### Locating the biaxial strain in the (0001) plane at which GaBP2 (P3m1) reaches a target band gap

Search over biaxial strain in the (0001) plane for GaBP2 (P3m1). Goal: band gap 0.33 eV ± 0.02 eV. Each run uses PW91 in GPAW 26.7.0. Runs are available only at -1, 0, +1 and +2 %.

First run, at +1 %: 0.44 eV. The result exceeds the target, but one point does not fix the direction. Second run at -1 %: 0.22 eV. A straight line through the last two runs reaches the target at about 0.0 %. The nearest available setting, 0 %, gives 0.34 eV. The result lies within tolerance. Total: three runs.

The following table lists each of the runs above in the order in which they were carried out.

| strain (%) | band gap (eV) |
|---|---|
| 1 | 0.44 |
| -1 | 0.22 |
| 0 | 0.34 |